# Screening crystals of four elements for a specified volume per atom

Calculations with SevenNet-l3i5 in SevenNet were used to find, among 9 crystals of four elements, one whose volume per atom is 14.6 Å³, within 0.5 Å³. One candidate was calculated at a time. The candidates are listed below together with their mean atomic mass, known from before.

| candidate | structure | mean atomic mass (u) |
|---|---|---|
| SrAl2GaAs | P3m1 | 57.25 |
| Sc3Ga3In2N8 | Pm | 42.86 |
| Cs3Ta2NbO9 | P-3m1 | 66.50 |
| ScAl2BiO6 | R3 | 40.39 |
| Co2Ni2Si3Ge | Pm | 49.02 |
| KTa2HO6 | R3 | 49.80 |
| Zn7Te2Se2S3 | Imm2 | 69.07 |
| Al2InAsN2 | P3m1 | 45.29 |
| Zr4CoPt3Si4 | Pm | 93.45 |

For crystals of four elements, a higher mean atomic mass has been found in earlier results to go mostly with a larger volume per atom. The choice was guided by this.

1. The search was started with Co2Ni2Si3Ge, which gave 12.3 Å³.
2. Too low a result was obtained, and the next candidate, KTa2HO6, was picked for its higher mean atomic mass of 49.80 u. Its result is 14.8 Å³.

This agrees with the target of 14.6 Å³ within the tolerance, and the search was concluded with this crystal. In total, two runs were made.